## Ca2CuCl2O2 (I4/mmm): determination of the biaxial strain in the (001) plane that yields a specified volume per atom

At which biaxial strain in the (001) plane does Ca2CuCl2O2 (I4/mmm) attain a volume per atom of 15.712 Å³, within 0.020 Å³? The question was addressed by a series of PET-OMAD-S calculations in UPET 0.3.1. Calculations are available only at -1, 0, +1 and +2 %.

The search was started at 0 %, where a value of 15.617 Å³ was obtained.
Because stretching a crystal usually gives it more volume, a result that is too low indicates on which side the next setting lies. +2 % was therefore run, giving 15.851 Å³.
A straight line through the last two runs reaches the target at about +0.8 %. The nearest available setting, +1 %, gave 15.715 Å³.
The required value of 15.712 Å³ is reproduced within the tolerance. No further settings were tried.